Target minimum direct gap among crystals of space group R3m that contain sulfur

Candidates are taken from 9 crystals of space group R3m that contain sulfur and calculated one by one with SIESTA 5.4.2 at the LDA level, until one has a minimum direct gap within 0.050 eV of 1.737 eV. The calculations use structures previously relaxed with PBEsol.

The following table lists the known mean atomic mass of each candidate.

```
candidate    mean atomic mass (u)
Zn2TeS                         73
Zn3SeS2                        57
Zn4CdS5                        53
Zn3BeSeS3                      48
Zn2SeS                         60
Mg3Zn2Se2S3                    46
Zn2Pb3Se2S3                   101
Mg4Cd3Se3S4                    57
Sn4SeS7                        65
```

Among crystals of space group R3m that contain sulfur, a higher mean atomic mass has mostly gone with a smaller minimum direct gap in earlier results, and the search uses this. The search starts with Zn2SeS, which gives 1.585 eV. Too low. Next candidate with a lower mean atomic mass: Zn3SeS2 (57 u), result 1.715 eV. The result matches 1.737 eV, so this crystal is the one sought. The search ends after two runs.